The task is to pick from 11 crystals that contain cadmium the one whose band gap is 0.72 eV, to within 0.05 eV. Each candidate in turn is calculated with HSE06, using PySCF 2.15.1. All crystal structures had been relaxed with PBE before these calculations. The mean atomic mass of every candidate is known in advance. It is listed below.

| candidate | mean atomic mass (u) |
|---|---|
| Cd2Hg2Te3Se (Cm) | 136.0 |
| Cd4Te3Se (P-43m) | 113.9 |
| CdHg2Te2Se (P3m1) | 141.3 |
| Cd2PbSeS2 (P3m1) | 95.9 |
| Cd4Te2SeS (P3m1) | 102.0 |
| BaCd2P2 (P-3m1) | 84.8 |
| In2CdTe2Se2 (C2) | 107.9 |
| Cd2TeS (P3m1) | 96.1 |
| Cd3HgSe2S2 (Pm) | 95.0 |
| Cd4SeS3 (Amm2) | 78.1 |
| ZnCdSe2 (P-4m2) | 83.9 |

Among crystals that contain cadmium, those with a higher mean atomic mass mostly have a smaller band gap, according to earlier results. The search follows this. The first candidate is CdHg2Te2Se. Its band gap comes out as 0.00 eV. The value is too low. Next comes In2CdTe2Se2, whose mean atomic mass is lower, at 107.9 u. It gives 1.27 eV. We need to come down, so we choose Cd2Hg2Te3Se, whose mean atomic mass is higher, at 136.0 u. This gives 0.25 eV. Since the value is too low, the next candidate has a lower mean atomic mass. That is Cd4Te3Se, with 113.9 u. Its result is 1.05 eV. The search ends without a match. By the results so far and the search rule, the wanted crystal should have a mean atomic mass between 113.9 u and 136.0 u. No untried candidate lies in that range. The closest result was Cd4Te3Se's, at 1.05 eV.